At which strain along [100] under uniaxial stress does the minimum direct gap of SiO2 (rutile) come to 5.473 eV, within 0.007 eV? We run PBE+D3 calculations in CP2K to find out. Before these calculations, PBEsol relaxes all crystal structures. At present the workflow accepts just the settings -1, 0, +1 and +2 %.

The first result is 5.533 eV, at −1 %. At the outermost setting the first run gives a value that is too high. The remaining candidates all lie on one side, and the next run, with 0 %, gives 5.476 eV. The result matches 5.473 eV within the tolerance, and the search stops after two runs.